Problem: at which biaxial strain in the (11-20) plane does the mean nearest-neighbour distance of AlSb (wurtzite) reach 2.6711 Å, within 0.0008 Å? Calculations with AM05 in SIESTA answer this. Admissible settings: -0.5, 0, +0.5 and +1 %. No intermediate values can be computed.

The first run, at 0 %, gives 2.6791 Å.

The value so far is too high. Since stretching a crystal usually moves its atoms apart, the next run uses -0.5 %. It gives 2.6711 Å. The deviation from the target 2.6711 Å is within the tolerance. The search ends here.